Which of 10 crystals that contain hafnium has a band gap within 0.2 eV of 3.2 eV? Candidates are calculated one by one with r2SCAN in VASP. The calculations use geometries relaxed earlier with PBE.

Each candidate's mean atomic mass is known beforehand and is given in the table below.

| candidate | mean atomic mass (u) |
|---|---|
| HfTi2O6 (P-3m1) | 41 |
| HfTiPb2O6 (Fm-3m) | 74 |
| CaHfO3 (cubic perovskite) | 53 |
| HfSiSn2O8 (C2/m) | 48 |
| HfTiO4 (P-42_1m) | 48 |
| HfSiO4 (P2_1/m) | 45 |
| Zr2HfTiN4 (P-6m2) | 58 |
| Ba3HfTi2O9 (P-3m1) | 55 |
| ZrHfCN (P-6m2) | 74 |
| HfNbN2 (P-6m2) | 75 |

The candidates are crystals that contain hafnium. For such crystals that contain hafnium, earlier results link a higher mean atomic mass with a smaller band gap in most cases. The choice relies on this link.

Zr2HfTiN4 is calculated first and gives 0.0 eV. The result is too low, so the next candidate has a lower mean atomic mass: HfSiO4, at 45 u. It gives 5.2 eV. To bring the value down, Ba3HfTi2O9 is calculated next, with a higher mean atomic mass of 55 u. It yields 2.5 eV. On a linear estimate, the target corresponds to a mean atomic mass of about 52 u. Among the candidates not yet tried, CaHfO3 is closest with 53 u. Its result is 4.2 eV. No remaining candidate has a mean atomic mass between 53 u and 55 u, which is where the results and the search rule place the wanted crystal. The search therefore ends without a match after four runs. Of the crystals computed, Ba3HfTi2O9 came closest, with 2.5 eV.